Calculations with PBEsol in the unnamed code were run one candidate at a time to find which of 13 films with (010) faces gives a minimum direct gap of 3.65 eV within 0.10 eV. Values of mean nearest-neighbour distance for all candidates, taken from previous calculations, were as follows.

```
candidate         crystal structure    film  mean nearest-neighbour distance (Å)
BaSrZn2S2O2(010)               Amm2   3.9 Å                                 2.11
AlGaIn2As3P(010)                 Cm   6.2 Å                                 2.45
Al2In2PN3(010)                   Cm   3.5 Å                                 1.92
Ge2SnTe2Se(010)                  Cm   4.2 Å                                 2.69
HgP4(010)                    P2_1/c  15.6 Å                                 2.26
TiO2(010)                      Pnma   3.7 Å                                 1.81
SrSO3(010)                   P2_1/m  13.1 Å                                 1.74
Sc2TeS2(010)                   Immm   7.6 Å                                 2.56
Ge3SnTe2Se2(010)                 Cm  10.3 Å                                 2.63
SrTaNO2(010)                 Pmc2_1  11.5 Å                                 2.03
CsCN(010)                      Amm2   8.6 Å                                 1.85
SrW2O6(010)                    C2/m   8.8 Å                                 1.92
MgZnCdO3(010)                    Cm   8.3 Å                                 1.95
```

The choice was guided by earlier results for films with (010) faces, among which a larger mean nearest-neighbour distance mostly went with a smaller minimum direct gap. A first calculation for MgZnCdO3(010) returned 1.38 eV. Since the value fell short of the target, SrSO3(010) was chosen for its smaller mean nearest-neighbour distance of 1.74 Å. The result was 3.84 eV. Drawing a straight line through the last two points gave a mean nearest-neighbour distance of about 1.76 Å. TiO2(010), with 1.81 Å, was nearest among those left and yielded 3.70 eV. This crystal satisfied the criterion, and the search was closed.